Goal: find, among 11 crystals of four elements, a crystal whose minimum direct gap is 2.821 eV within 0.080 eV. Calculations use LDA in VASP, one candidate at a time.

Previous calculations give these formation energies for the candidates.

```
candidate   structure  formation energy (eV/atom)
Al2Cd3SiO8         Cm                     -2.2933
Sr2TiSnO6        Amm2                     -3.0891
LaMgScO4         I4mm                     -3.3705
LiNb2AgO6          R3                     -2.4277
AlGaIn2O6       P-6m2                     -2.3897
SiGeSn2O8        C2/m                     -2.2538
BaCaZr2O6        Amm2                     -3.6285
Sc2SiGeO7          Cm                     -3.2380
LaScAl2O6        Imm2                     -3.6773
AlGaIn2O6          Cm                     -2.2712
ScAlGaN3         P3m1                     -1.3804
```

Earlier results for crystals of four elements show that those with a higher formation energy mostly have a smaller minimum direct gap. This guides the choice among the candidates.

First candidate: AlGaIn2O6 (P-6m2), with a minimum direct gap of 2.378 eV. Too low. Next is LiNb2AgO6, which has a lower formation energy (-2.4277 eV/atom), giving 1.845 eV. Moving on, since the result for LiNb2AgO6 went away from the target and does not fit the tendency. The formation energy does not settle everything. With the value too low, Sr2TiSnO6 comes next for its lower formation energy of -3.0891 eV/atom, and it gives 2.779 eV. This is the crystal we were looking for, so the search stops here.